The aim is to find, among 11 films that contain fluorine, a crystal with an ionisation energy of 10.28 eV, to within 0.20 eV. Each candidate is calculated in turn with r2SCAN in VASP 6.6.1. Known band gaps from earlier calculations, one per candidate:

| candidate | crystal structure | film | band gap (eV) |
|---|---|---|---|
| SrBrF(100) | P4/nmm | 6.3 Å | 4.4 |
| NaMgF3(001) | Pnma | 5.3 Å | 6.6 |
| Rb2NaCoF6(110) | Fm-3m | 6.1 Å | 1.0 |
| Cs3AlF6(110) | Fm-3m | 9.8 Å | 5.7 |
| CsKF2(110) | P4/mmm | 8.6 Å | 5.2 |
| RbAsF6(11-20) | R-3 | 11.4 Å | 6.4 |
| ZnF2(110) | rutile | 10.2 Å | 3.7 |
| NaBiF4(11-20) | R-3m | 8.0 Å | 4.8 |
| CdF2(111) | fluorite | 12.5 Å | 3.9 |
| BeF2(0001) | P3_121 | 8.8 Å | 8.0 |
| K2SiF6(110) | Fm-3m | 8.6 Å | 7.9 |

Within films that contain fluorine, earlier results link a larger band gap to a higher ionisation energy in most cases. I let this steer the search. I start with NaBiF4(11-20), which gives 6.68 eV. The result is below the target. Next is K2SiF6(110), whose band gap is larger at 7.9 eV. It gives 8.76 eV. Since the value falls short, I move to a larger band gap and choose BeF2(0001) (8.0 eV). The result is 10.16 eV. This crystal fits the requirement. Search complete.